Search for the biaxial strain in the (11-20) plane that gives Hg (P6/mmm) the wanted volume per atom

The aim is to find the biaxial strain in the (11-20) plane at which Hg (P6/mmm) has a volume per atom of 23.955 Å³ (within 0.020 Å³), using PBEsol calculations carried out with Quantum ESPRESSO. At -1.5, -1, -0.5 and 0 %, and at no other setting, runs could be performed.

At 0 %, the initial value is 24.175 Å³. Given that stretching a crystal usually gives it more volume, and that the value so far is too high, the next setting is −0.5 %. It gives 24.067 Å³. A linear estimate from the last two points puts the target near −1.02 %, so the next run is at −1 %, the closest available setting. It yields 23.960 Å³. With this value inside the tolerance, the search is complete.